Target: minimum optical phonon frequency of TiNbRu2 (Heusler) equal to 95.2 cm⁻¹ within 2.0 cm⁻¹, varying pressure. Method SevenNet-0, code SevenNet. There are no runs outside 0, 5, 10 and 15 GPa, so intermediate settings cannot be checked.

The initial calculation at 0 GPa gives 55.2 cm⁻¹. Too low at the extreme setting means the remaining settings are all on one side. The next run uses 5 GPa and returns 70.6 cm⁻¹.

From a linear estimate the target lies at about 13.0 GPa, so next is 15 GPa, the closest available. It gives 94.5 cm⁻¹. This meets the target within the tolerance. Total: three runs.